We look for the thickness of a film with (110) faces that brings the mean nearest-neighbour distance of NbO (Pm-3m) to 2.068 Å, with a tolerance of 0.001 Å. Each run uses PBEsol in the unnamed code. Only the settings 7.9, 10.9, 13.8 and 16.8 Å are available for runs.

Run one uses 16.8 Å and returns 2.072 Å. The first value is too high, and the setting behind it already lies at the edge of the range. The remaining candidates all lie on one side, and 13.8 Å comes next. It yields 2.068 Å. This lies within the tolerance, so the search stops.